Goal: a mean nearest-neighbour distance of 2.3566 Å, within 0.0200 Å, among 9 crystals that contain silicon. One candidate per run, calculated with PBEsol in GPAW.

The mean atomic mass is available for all candidates beforehand:

```
candidate         mean atomic mass (u)
CoPdSiGe (P4mm)                     67
ZrSiO4 (Cmmm)                       31
Ni2Si (Pnma)                        48
PdPtSi2 (P2_1/m)                    89
Ta2NiPtSi4 (Pm)                     91
NiRuSiGe (P2_1)                     65
TiSi3O8 (P2/m)                      22
Si5Sn2C (P-42m)                     49
SiSn3 (P-6m2)                       96
```

In earlier results on crystals that contain silicon, mean atomic masses and mean nearest-neighbour distances mostly rise together, a higher mean atomic mass going with a larger mean nearest-neighbour distance. The search relies on this.

Starting with PdPtSi2, the result is 2.4275 Å. To lower the result, NiRuSiGe is tried, with a lower mean atomic mass of 65 u. It gives 2.3821 Å. From a straight line through the last two runs, the target lies near a mean atomic mass of 52 u. Si5Sn2C (49 u) is nearest among the rest and gives 2.1869 Å. After three runs, the search stops with no crystal found. The results and the guiding rule place the required mean atomic mass between 49 u and 65 u. None of the remaining candidates lies there, and the nearest value obtained is 2.3821 Å, for NiRuSiGe.